# Selecting from films with (10-10) faces by surface energy

Among 12 films with (10-10) faces, one with a surface energy of 0.8 J/m² (tolerance 0.1 J/m²) is sought. The surface energy is calculated candidate by candidate using PBE in VASP. Previously calculated values of the mean nearest-neighbour distance are as follows for each candidate.

```
candidate           crystal structure    film  mean nearest-neighbour distance (Å)
Nb2SiN3(10-10)                  P-3m1   9.9 Å                                 1.93
CdSn2Te3(10-10)                 P-3m1   3.9 Å                                 2.88
ZrTi2N3(10-10)                  P-3m1   8.0 Å                                 2.03
NiAuSn2(10-10)                  P-3m1  10.9 Å                                 2.63
MgAl(10-10)                      R-3m   6.2 Å                                 2.86
Hf2NbN3(10-10)                  P-3m1   8.3 Å                                 2.12
NiPtTe2(10-10)                  P-3m1   7.2 Å                                 2.67
TiWC2(10-10)                     R-3m   3.5 Å                                 2.05
Al6Co2CuIr3(10-10)              P-3m1   3.6 Å                                 2.43
TiCuSn(10-10)                  P6_3mc  11.5 Å                                 2.67
Co2NiSi6(10-10)                 P-3m1  13.1 Å                                 2.30
YAlNi(10-10)                    P-62m  18.1 Å                                 2.66
```

Among films with (10-10) faces, a larger mean nearest-neighbour distance has mostly gone with a lower surface energy in earlier results. The search uses this to pick the next candidate.

The search starts with YAlNi(10-10), which gives 1.5 J/m².

Since this lies above the target, the next candidate is CdSn2Te3(10-10), with a larger mean nearest-neighbour distance of 2.88 Å. It gives 0.3 J/m².

On a linear estimate, the target corresponds to a mean nearest-neighbour distance near 2.79 Å. Among the remaining crystals MgAl(10-10) is closest, at 2.86 Å, and its result is 0.7 J/m².

This is the crystal that matches 0.8 J/m², so the search finishes here.